## Searching crystals of space group I4_1/amd for a target shear modulus

Among 13 crystals of space group I4_1/amd, I search for a shear modulus of 97 GPa within 3 GPa, using SevenNet-0 in SevenNet 0.13.0 for one candidate after another.

The table gives the mean nearest-neighbour distance of each candidate, taken from earlier calculations.

```
candidate  mean nearest-neighbour distance (Å)
ZrSiS4                                    2.21
HfNbO4                                    2.19
CaZnO2                                    2.11
SnO2                                      2.09
HfO2                                      2.07
MnCdSe2                                   2.77
HfSiO4                                    1.72
MnPbSe2                                   2.85
ZrSiO4                                    1.73
LuAsS4                                    2.30
TiO2                                      1.95
BSbO4                                     1.59
SnSiO4                                    1.72
```

For crystals of space group I4_1/amd, a larger mean nearest-neighbour distance has mostly gone with a lower shear modulus in earlier results, and this guided my choice. My first calculation is for MnCdSe2 and gives 29 GPa. The last result falls short, so I turn to TiO2, whose mean nearest-neighbour distance of 1.95 Å is smaller. This gives 49 GPa. To bring the value up, I pick BSbO4, with a smaller mean nearest-neighbour distance (1.59 Å), and get 113 GPa. The result is too high. I move to a larger mean nearest-neighbour distance and try ZrSiO4 (1.73 Å), which gives 90 GPa. Since the value is below the target, I choose HfSiO4, whose mean nearest-neighbour distance is smaller at 1.72 Å. Its result is 99 GPa. It matches the target of 97 GPa, so the search ends with this crystal.